Picking out one of the crystals that contain potassium by its maximum zone-centre phonon frequency without LO shift

The task is to pick, from 13 crystals that contain potassium, one with a maximum zone-centre phonon frequency without LO shift of 848.1 cm⁻¹, allowing 20.0 cm⁻¹ either way. The maximum zone-centre phonon frequency without LO shift of each candidate is calculated with SevenNet-l3i5 in SevenNet 0.13.0, one at a time.

Earlier calculations already give the volume per atom of each candidate, as listed in the following table.

```
candidate                 volume per atom (Å³)
KScSn2O6 (Amm2)                           13.7
K2Pb2CS (P3m1)                            28.2
KTaO3 (cubic perovskite)                  13.1
KBrF6 (R-3)                               15.7
KScSn2O6 (P4/mmm)                         13.2
K2Ge2CS (P3m1)                            21.5
KSn2BiO6 (Amm2)                           14.1
KNaZrN2 (P-4m2)                           20.1
K2AuF4 (C2/m)                             18.5
RbKMg2F6 (P4/mmm)                         13.7
RbKNb2O6 (P4/mmm)                         13.6
KBiO2 (R-3m)                              18.0
KScRu2O6 (P4/mmm)                         11.9
```

A useful guide here comes from earlier results for crystals that contain potassium. In these, a larger volume per atom is mostly found together with a lower maximum zone-centre phonon frequency without LO shift, and we chose candidates accordingly. The first candidate is KBrF6, and its maximum zone-centre phonon frequency without LO shift comes out as 564.5 cm⁻¹. Since we are below the target, we look for a smaller volume per atom. For KScRu2O6 it is 11.9 Å³, and the result is 834.3 cm⁻¹. This is the crystal we were looking for, so the search ends here after two runs.